Selecting from crystals that contain aluminium by minimum direct gap

The target is a minimum direct gap of 0.78 eV, within 0.10 eV. The candidates are 11 crystals that contain aluminium. Each run uses PBEsol+D3(BJ) in SIESTA on one candidate. The candidates and their known mean atomic mass are listed below.

```
candidate          mean atomic mass (u)
Al2InN3 (I-4m2)                    35.1
Al4Se3S (P3m1)                     47.1
Al5As4P (R3m)                      46.6
AlGa6Sb2As5 (Cm)                   76.0
Al3Ga2Sb5 (I-4m2)                  82.9
AlIn2P3 (P3m1)                     58.3
AlGa3Sb4 (Cm)                      90.4
Al2SeS (R3m)                       41.2
AlIn2Sb3 (I-4m2)                  103.7
Al5InN6 (P31m)                     27.8
AlH3 (Pnnm)                         7.5
```

Among crystals that contain aluminium, a higher mean atomic mass mostly goes with a smaller minimum direct gap. The search uses this to pick candidates. Candidate 1 is Al2InN3, with a minimum direct gap of 1.93 eV. Too high a value calls for a higher mean atomic mass. The next candidate is AlIn2P3, at 58.3 u. The result is 1.37 eV. The last two results define a straight line. It reaches the target at a mean atomic mass of about 82.7 u. Al3Ga2Sb5 is nearest among those left, at 82.9 u, and it gives 0.76 eV. This is within the tolerance. This crystal is the one sought.